### Searching crystals of space group I-4m2 for a given shear modulus

Which of the 15 crystals of space group I-4m2 has a shear modulus of 9 GPa, give or take 2 GPa? I checked one candidate at a time with PET-MAD-S 1.6 calculations in UPET 0.3.1. I have listed the mean nearest-neighbour distance for every candidate below, as known from earlier calculations.

```
candidate	mean nearest-neighbour distance (Å)
Ga5AsN4	2.005
Ga5Sb4As	2.607
In3SbAs2	2.683
MgCd4Te3Se2	2.730
Ga2CuPS2	2.313
B3PN2	1.667
K5BaSrSb3	3.585
Ga3SbAs2	2.504
Al2GaAsP2	2.387
Ga2InSb2P	2.575
Si12GeC3	2.079
Al8Sb4AsP3	2.485
ZnCd2Se3	2.562
Cd3SeS2	2.567
GaIn2Sb3	2.755
```

The guide here was a trend from earlier results for crystals of space group I-4m2, in which a larger mean nearest-neighbour distance mostly comes with a lower shear modulus. Al8Sb4AsP3 came first and gave 35 GPa. Since the result was too high, I moved to a crystal with a larger mean nearest-neighbour distance, In3SbAs2 (2.683 Å), and got 23 GPa. Going by a straight line through the last two results, a mean nearest-neighbour distance of about 2.914 Å should hit the target. That made GaIn2Sb3, with 2.755 Å, the next choice, and it gave 24 GPa. Against the rule of thumb, GaIn2Sb3 took the result further from the target, which shows that the mean nearest-neighbour distance isn't all that matters. With the result too high, K5BaSrSb3 came next because of its larger mean nearest-neighbour distance (3.585 Å). It gave 10 GPa. That matches the target of 9 GPa, so the search among the crystals ended here after four runs.